Setting the strain along [0001] under uniaxial stress to obtain a target volume per atom for SiC (P3m1)

We want to know the strain along [0001] under uniaxial stress for which the volume per atom of SiC (P3m1) comes to 10.29 Å³ within 0.01 Å³. Calculations with PBEsol, carried out in GPAW 26.7.0, will tell us. Keep in mind that runs are available only at -3.6, -2.4, -1.2 and 0 %, so the answer has to be one of these values.

At −2.4 %, where we start, the calculation gives 10.19 Å³. Since the value is too low and stretching a crystal usually gives it more volume, there is no need to test settings on the other side. The next run, at 0 %, produces 10.39 Å³. A straight line through the last two runs reaches the target at about −1.2 %. The nearest available setting is −1.2 %, and it gives 10.29 Å³. This meets the target of 10.29 Å³ within the tolerance, and the search is complete.